### Selecting from crystals of space group Pmm2 that contain nitrogen by density

Using SIESTA 5.4.2 with LDA, we screen 10 crystals of space group Pmm2 that contain nitrogen one by one for a density of 5.33 g/cm³ within 0.20 g/cm³.

The table gives the known mean atomic mass of every candidate.

```
candidate  mean atomic mass (u)
ZrTiN2Cl2                    40
Al3Ga3P5N                    38
In4SbN3                      78
AlGaPN                       35
AlBAsN                       32
InBAsN                       54
TaNbN2                       75
YScIn2N4                     52
GaBAsN                       42
Zr2HfMoN4                    64
```

Earlier results for crystals of space group Pmm2 that contain nitrogen show that a higher mean atomic mass mostly goes with a higher density, which guides the choice. The first candidate, In4SbN3, gives 6.92 g/cm³. To lower the result, the next candidate has a lower mean atomic mass: Zr2HfMoN4 at 64 u, yielding 9.64 g/cm³. Zr2HfMoN4 departs from the expected trend, moving away from the target. Factors beyond the mean atomic mass matter, and the search continues. Since the value lies above the target, we turn to Al3Ga3P5N, whose mean atomic mass is lower at 38 u. It gives 3.45 g/cm³. A straight line through the last two results puts the target at a mean atomic mass of about 46 u. Of the remaining candidates, GaBAsN (42 u) comes nearest and gives 5.31 g/cm³. The search stops here: this is the crystal sought.